### The band gap of crystals of space group R3 and the search for a match

There are 11 crystals of space group R3 to choose from. We want one with a band gap of 3.7 eV, give or take 0.1 eV. Each candidate is calculated in turn with PBE in CP2K 2026.2. The structures themselves were not relaxed here. That was done before, with PBEsol. For each candidate, the table shows its known mean atomic mass.

| candidate | mean atomic mass (u) |
|---|---|
| LiNb2AgO6 | 39.66 |
| ScGa3O6 | 35.01 |
| TaNbAg2O6 | 58.56 |
| FeNi3Si4 | 43.03 |
| Ni3PtSi4 | 60.44 |
| YAlIn2O6 | 44.15 |
| Al3InO6 | 29.18 |
| Al4NiPt3 | 93.98 |
| MgZn5S6 | 45.30 |
| YSc3O6 | 31.98 |
| TiCr3Si4 | 39.52 |

For crystals of space group R3, earlier results point one way. When the mean atomic mass is higher, the band gap is mostly smaller. That helps decide which candidate to try. First up is LiNb2AgO6, with a band gap of 2.2 eV. Too low. Al3InO6 has a lower mean atomic mass, namely 29.18 u, so it comes next. It gives 3.7 eV. This is the crystal the search was looking for.